Tuning of the mean nearest-neighbour distance of MgZn2CdSe4 (Pm) by biaxial strain in the (001) plane

Sought is the biaxial strain in the (001) plane at which MgZn2CdSe4 (Pm) has a mean nearest-neighbour distance of 2.516 Å, within 0.001 Å. Calculations with PBE in VASP are used. Only -0.8, 0, +0.8 and +1.6 % are supported as settings for new runs.

The calculation at 0 % yields 2.524 Å. It is known that stretching a crystal usually moves its atoms apart. With the current value too high, -0.8 % was therefore chosen next, and 2.516 Å was obtained. The target of 2.516 Å is thus met within the tolerance, and the search is concluded after two runs.